For Zn5TeSe2S2 (R3m), the aim is to find the biaxial strain in the (0001) plane at which the density comes to 5.12 g/cm³ within 0.01 g/cm³. Calculations with PBEsol, carried out in VASP 6.6.1, settle the matter. The calculations, however, can be carried out only at the settings -0.8, 0, +0.8 and +1.6 %, and the answer must therefore be sought among these values.

We begin at 0 %, where the calculation gives 5.07 g/cm³.

It is known that stretching a crystal usually lowers its density. With the current value too low, this fixes the side on which the search must continue, and the run with -0.8 % returned 5.12 g/cm³. The value is within the tolerance, so the search stops at this point.